This search goes through 12 films that contain selenium, one at a time, until one shows an electron affinity of 4.41 eV within 0.04 eV. Method: HSE06@PBE in GPAW 26.7.0. Before these runs, all structures were relaxed using PBE.

Band gap of each candidate, from earlier calculations:

| candidate | crystal structure | film | band gap (eV) |
|---|---|---|---|
| Si4SeO7(110) | – | 12 Å, Se at the surface | 3.830 |
| Li2Nb2SeO5(10-11) | – | 9 Å, Se at the surface | 3.402 |
| Te5Se(100) | C2 | 17.5 Å | 0.711 |
| MgZnSeS(11-20) | P3m1 | 8.1 Å | 3.558 |
| Cd3TeSeS(100) | Imm2 | 8.9 Å | 1.822 |
| Y2Al2SeO5(11-20) | – | 11 Å, Se at the surface | 3.893 |
| Cd2TeSe(11-20) | P3m1 | 4.5 Å | 2.863 |
| Cd3Te2Se(010) | Imm2 | 13.8 Å | 1.696 |
| ZnCdTeSe(11-20) | R3m | 19.7 Å | 1.722 |
| Bi2Se3(001) | Pnma | 5.7 Å | 1.176 |
| Zn3CdHg2Se6(010) | Cm | 6.3 Å | 2.061 |
| Ca2Zn2SeS3(11-20) | P3m1 | 4.2 Å | 3.737 |

Among films that contain selenium, a larger band gap has mostly gone with a smaller electron affinity in earlier results, so that guides which candidate to try. A first calculation for Y2Al2SeO5(11-20) gives 3.75 eV. That is below the target, so the next candidate should have a smaller band gap: Cd2TeSe(11-20), whose band gap is 2.863 eV. It gives 3.37 eV. Cd2TeSe(11-20) breaks the rule of thumb: its result lies further from the target. The band gap does not settle everything, and the search continues. Since the value is too low, Te5Se(100) is tried next for its smaller band gap of 0.711 eV. It gives 4.57 eV. A linear estimate from the last two results points to a band gap near 0.998 eV. The closest remaining candidate is Bi2Se3(001), at 1.176 eV, which gives 4.40 eV. With 4.40 eV for Bi2Se3(001), the search ends after four runs.